We look for the pressure that gives GaInS2 (P-6m2) a mean nearest-neighbour distance of 2.417 Å, within 0.001 Å, using LDA calculations in SIESTA. The available runs cover 0, 0.5, 1, 1.5 and 2 GPa and nothing in between.

Starting from 1.5 GPa, the calculation gives 2.413 Å. It is known that pressure usually brings the atoms closer together. With the current value too low, the search moves to 1 GPa and obtains 2.417 Å. With the target reached within the tolerance, no further runs are needed. In total the search took two runs.